Suppose we need the density of Ti4CN3 (Cmmm) to be 5.34 g/cm³, within 0.01 g/cm³. Calculations with GFN1-xTB in tblite 0.8.0 tell us which biaxial strain in the (010) plane achieves this. Calculations are available only at the following settings: -0.8, 0, +0.8 and +1.6 %.

We begin at -0.8 % and obtain 5.48 g/cm³.

With the result too high, we can rely on a simple physical fact: stretching a crystal usually lowers its density. The setting that this suggests next is 0 %, and it gives 5.44 g/cm³.

A linear estimate from the last two points puts the target near +2.00 %, so we run at +1.6 %, the closest setting, and obtain 5.34 g/cm³.

This is close enough to 5.34 g/cm³ to end the search, which took three runs in total.